Among 10 crystals that contain selenium, we look for a band gap of 1.225 eV, allowing a tolerance of 0.060 eV. The band gap is computed with PBE+D3(BJ) in GPAW 26.7.0, one candidate at a time. The geometries were taken from a preceding relaxation with PBE. The mean atomic mass of each candidate is already known and is listed below.

```
candidate    structure  mean atomic mass (u)
Mg2Zn2TeSe3       P3m1                  68.0
InCuSe2          I-42d                  84.1
Zn3CdSe2S2        Fmm2                  66.3
Zn4TeSeS2        P-4m2                  66.5
AgSe3N             R3c                  71.8
AlGaSe3            R-3                  66.7
RbCd2AsSe        I-4m2                  92.8
Zn2Be2TeSe3       Pmm2                  64.2
Sn4TeSeS6           Cm                  72.8
Be2TeSe          P-4m2                  56.1
```

In crystals that contain selenium, as earlier results show, those with a higher mean atomic mass mostly have a smaller band gap. The search is directed accordingly. Starting with InCuSe2, we obtain a band gap of 0.000 eV. Because this is too low, the search moves to Zn3CdSe2S2, a crystal with a lower mean atomic mass of 66.3 u. Its result is 1.184 eV. This value agrees with the target of 1.225 eV within the tolerance, so this crystal is the one looked for.